## Pressure as a means to set the volume per atom of Ge2TeS (P4/mmm)

At which pressure does the volume per atom of Ge2TeS (P4/mmm) come to 23.9 Å³, within 0.1 Å³? This is answered with rVV10 in VASP 6.6.1. The calculations cover only the settings 0, 1.5, 3 and 6 GPa.

Starting at 0 GPa, the value is 25.1 Å³. The result so far is too high. Since pressure lowers the volume per atom, the next setting is 3 GPa. It gives 23.9 Å³. With this, the target is reached. Two runs were needed in total.